# Finding the strain along [1-100] under uniaxial stress at which SnSe2 (CdI2 type) reaches the wanted transverse strain

The task was to find, by calculation with PBE+D3 in GPAW, the strain along [1-100] under uniaxial stress at which SnSe2 (CdI2 type) has a transverse strain of -0.636 % within 0.060 %. Keep in mind that we can run it at -2, -1, +1 and +2 %, and at no other setting.

At +1 %, the first calculation gave -0.319 %. The value so far is too high. Since a crystal that is stretched in one direction usually shrinks across it, the next setting belongs on the side that corrects this, so I tried +2 %, which gives -0.643 %. This result is close enough to -0.636 %, so no further runs are needed. The search took two runs in total.